CdSe (wurtzite): pressure required for a target lattice parameter c

Question: at which pressure does the lattice parameter c of CdSe (wurtzite) reach 6.8244 Å, within 0.0100 Å? Answered by calculations with r2SCAN+D4 in VASP. Settings that can be run are limited to 0, 2, 4, 6 and 8 GPa.

Run 1, at 0 GPa, gives 7.0639 Å. Current value: too high. Since pressure usually shortens the lattice parameters, the next setting is 4 GPa. Result: 6.9240 Å. From a linear estimate through the last two points, the target lies at about 6.8 GPa. The nearest setting available is 6 GPa, which gives 6.8688 Å. A linear estimate gives about 7.6 GPa. Run at 8 GPa, nearest possible: 6.8220 Å. The target was 6.8244 Å, and this result is within tolerance. Done.